To find the share of S replaced by Se at which the density of Cd2TeS (P3m1) comes to 5.455 g/cm³ (within 0.010 g/cm³), I ran PBEsol calculations in VASP. Keep in mind that calculations could only be done for 0, 33.3, 66.7 and 100 %.

I began at 33.3 % and got 5.556 g/cm³. Since the value is too high and a single point gives no direction, I tried 66.7 % next, which gives 5.655 g/cm³. On the other side, at 0 %, the result is 5.449 g/cm³. With that, the target is met within tolerance and no further runs are needed.